Among 12 titanium vacancies, which one comes to a defect formation energy of 3.43 eV, within 0.10 eV? To find out, PET-OMat-S calculations are run in UPET, one crystal at a time.

The outward shift of the neighbours of each candidate is known from earlier calculations:

```
candidate  crystal structure                                                                 defect  mean outward shift of neighbours (Å)
HfTi3N4               P4/mmm                             Ti vacancy (site 1 of 2), cell of 31 atoms                                  0.07
HfTi7Si8                  Pm                             Ti vacancy (site 1 of 7), cell of 31 atoms                                 -0.07
TiO2                    Pnnm  Ti vacancy, +1.5% biaxial strain in the (100) plane, cell of 47 atoms                                  0.23
Zr2Ti3N5                R-3m                             Ti vacancy (site 1 of 2), cell of 39 atoms                                  0.09
TiNbMoSi6                 P2                                           Ti vacancy, cell of 35 atoms                                 -0.05
TiSiC2                P6_3mc                                           Ti vacancy, cell of 31 atoms                                  0.56
ZrTi3Si4                  Pm                             Ti vacancy (site 3 of 3), cell of 31 atoms                                 -0.04
Ti2O               CdI2 type                                           Ti vacancy, cell of 26 atoms                                  0.07
ZrTi3C3N                 R3m                             Ti vacancy (site 3 of 3), cell of 31 atoms                                  0.09
Sc3TiN4                Pm-3m                                           Ti vacancy, cell of 31 atoms                                  0.22
HfTiSi2               Pmc2_1                                           Ti vacancy, cell of 31 atoms                                 -0.04
Ti2CN                   R-3m                     Ti vacancy (next to 3 C and 3 N), cell of 31 atoms                                  0.07
```

Earlier results for titanium vacancies show that those with a larger outward shift of the neighbours mostly have a higher defect formation energy. This guides the choice of the next candidate.

For the Ti vacancy in HfTi3N4, the first candidate, the result is 2.81 eV. The value falls short, so the next choice is the Ti vacancy in Zr2Ti3N5, with a larger outward shift of the neighbours of 0.09 Å. It comes out at 3.43 eV. So this crystal meets the target 3.43 eV, and no further candidates need to be checked.